At which biaxial strain in the (100) plane does the in-plane stress of TiNbN2 (P4/mmm) come to 3.970 GPa, within 0.800 GPa? This is determined here with MACE-MPA-0 calculations carried out in MACE. The calculations are possible at the settings -2, -1, +1 and +2 % and at no others.

The initial run is made at -2 % and gives -9.310 GPa. So far the value is too low. Since more stretching needs more tensile stress, the next setting should lie on the side that corrects this, and -1 % was chosen. It gave -4.447 GPa. A straight line through the last two results reaches the target at about +0.7 %. The nearest available setting is +1 %, which gives 4.032 GPa. This is close enough to the target to end the search, which took three runs in total.